### Search for a Debye temperature target among crystals that contain lead

Which of the 10 crystals that contain lead has a Debye temperature of 367.6 K, to within 9.0 K? Calculations with PBEsol in GPAW 26.7.0 answer this, taking one candidate at a time. For each candidate, the mean nearest-neighbour distance is available from earlier calculations. The values are these:

| candidate | mean nearest-neighbour distance (Å) |
|---|---|
| Pd6SnPb (Fm-3m) | 2.8335 |
| Nb6SiPb (Pm-3) | 2.5853 |
| Zn3Pb (Cu3Au type) | 2.9856 |
| BaSrPb4 (P2/m) | 3.1668 |
| SnPb3S4 (Pm-3m) | 2.9309 |
| Pb2SeS (P4/mmm) | 2.9978 |
| PbO (rock salt) | 2.5884 |
| Ba2TiPbO6 (Fm-3m) | 2.1743 |
| SiGe2Pb (P-4m2) | 2.5112 |
| CuPbO2 (P4/mmm) | 2.1287 |

Among crystals that contain lead, a larger mean nearest-neighbour distance has in earlier results mostly gone with a lower Debye temperature. The choice of candidates follows this rule.

1. The first run, on Pd6SnPb, yields 291.7 K.
2. Too low. Next: Nb6SiPb, with a smaller mean nearest-neighbour distance (2.5853 Å). Result: 364.8 K.

The tolerance is met, and this crystal is the one looked for. The search took two runs.